Goal: a volume per atom of 20.493 Å³ for MgSe (rock salt), within 0.020 Å³, set by strain along [001] under uniaxial stress. All runs are r2SCAN+D3(BJ) calculations in the unnamed plane-wave code. The answer must come from runs at 0, +1.2, +2.4 and +3.6 %, since these are the only settings that can be computed.

Run 1 is at 0 %: 20.061 Å³.
The value is too low. Since stretching a crystal usually gives it more volume, the next run uses +2.4 %, which gives 20.346 Å³.
From a straight line through the last two points, the target lies near +3.6 %. At +3.6 %, the nearest setting, the result is 20.492 Å³.
The target is met within the tolerance, which ends the search.